Using PBE0@PBE in GPAW, we calculated the ionisation energy of one candidate at a time, looking among 12 films that contain germanium for a value of 9.74 eV within 0.20 eV. All crystal structures had been relaxed beforehand with PBEsol.

From earlier calculations, the band gap was available for all candidates, as shown here.

| candidate | crystal structure | film | band gap (eV) |
|---|---|---|---|
| GeTe(11-20) | R3m | 8.3 Å | 1.47 |
| Si2Ge2SbN3O2(100) | – | 10 Å, Sb at the surface | 2.73 |
| Al4GeO8(001) | C2/m | 7.6 Å | 4.40 |
| SiGeO4(010) | Pc | 21.2 Å | 5.64 |
| SiGe(010) | Ama2 | 16.6 Å, H-capped | 2.05 |
| SiGeN2O(100) | P2_1 | 9.6 Å | 5.06 |
| Si5Ge(010) | Imm2 | 17.4 Å, H-capped | 2.02 |
| ZrGeO4(001) | – | 10 Å, O at the surface | 6.62 |
| Ge3TeSeS(11-20) | P3m1 | 4.0 Å | 2.28 |
| GeO2(100) | P4_12_12 | 5.0 Å | 6.23 |
| GeSnO4(100) | P-42_1m | 6.9 Å | 4.12 |
| Mg2Ge(111) | – | 11 Å, Mg at the surface | 1.53 |

The choice was guided by earlier results for films that contain germanium: among them, a larger band gap mostly came with a higher ionisation energy.

A first run was made for Si5Ge(010), giving 5.20 eV.

The last value fell short of the target, so SiGeO4(010), with its larger band gap of 5.64 eV, was calculated next, giving 9.80 eV.

This crystal met the target within the tolerance, and the search ended after two runs.